At which biaxial strain in the (100) plane does the density of Na2NiO2 (Immm) reach 3.81 g/cm³, within 0.01 g/cm³? To answer this, calculations with r2SCAN in VASP 6.6.1 are run at several settings. The settings available for the runs are limited to -1.5, -1, -0.5 and 0 %.

Starting at −0.5 %, we obtain 3.78 g/cm³. The result up to this point is too low. It is known that stretching a crystal usually lowers its density, so the setting has to be shifted accordingly, and with −1 % the calculation gives 3.81 g/cm³. The result is close enough to the target value of 3.81 g/cm³ to fall within the tolerance, and the search is complete after two runs.